In this example we wanted to know at which share of In replaced by Mg the lattice parameter c of CaIn2Si2 (P4mm) reached 7.2794 Å, within 0.0060 Å. We answered this with r2SCAN calculations in VASP. We restricted ourselves to 0, 8.33, 12.5 and 25 %, because no calculations could be carried out at any other setting.

We began with a run at 25 %, which gave 7.3611 Å. We had started at one end of the range, and the result there was already too high. Because no setting lay further out on that side, the search could only continue in the other direction. The next run used 12.5 % and returned 7.3093 Å. A linear estimate from the last two runs put the target near 5.3 %. We used 8.33 %, the closest setting we could take, and obtained 7.2787 Å. This result was within the tolerance. At 8.33 %, the value was 7.2787 Å, close enough to 7.2794 Å, after three runs.